# A scan over the biaxial strain in the (001) plane to reach a wanted density for ZrSnPb2O6 (I4mm)

The question here is at which biaxial strain in the (001) plane the density of ZrSnPb2O6 (I4mm) reaches 8.262 g/cm³, within 0.007 g/cm³. We answer it with PBE calculations in the unnamed plane-wave code. Runs can be done at -0.5, 0, +0.5 and +1 %, but not at any setting in between or beyond.

We start at +1 % and get 8.123 g/cm³. The value we have is too low, and we know that stretching a crystal usually lowers its density. That points us to +0.5 %. This run gives 8.173 g/cm³. Drawing a straight line through the last two points puts the target near -0.39 %, so we run at -0.5 %, the closest setting available, and get 8.263 g/cm³. This lies within the tolerance, and we stop here after three runs.